The aim is to find, among 11 crystals of space group P-4m2, a crystal with a minimum direct gap of 3.7 eV, allowing 0.1 eV. Calculations with G0W0@PBEsol in VASP are done for one candidate after another. The structures used here had previously been relaxed with PBEsol. The known mean atomic mass of each candidate is shown below.

\begin{tabular}{lr}
\hline
candidate & mean atomic mass (u) \\
\hline
ZrTiO4 & 33.85 \\
AlIn5P6 & 65.58 \\
ScInN2 & 46.95 \\
GeSiC2 & 31.18 \\
ScGaN2 & 35.67 \\
ZnPbS2 & 84.17 \\
ZrHfSe4 & 97.60 \\
AlBN2 & 16.45 \\
ScAlN2 & 24.99 \\
Al2Ga2As3P & 56.14 \\
NbGaO4 & 37.77 \\
\hline
\end{tabular}

Within crystals of space group P-4m2, earlier results link a higher mean atomic mass to a smaller minimum direct gap in most cases, which offers a guide for the search.

Starting with ZrTiO4, we obtain a minimum direct gap of 4.1 eV. This is too high, so a crystal with a higher mean atomic mass is chosen next: NbGaO4, with a mean atomic mass of 37.77 u. It gives 3.7 eV. Since this result falls within the tolerance, this is the crystal that was sought, found after two runs.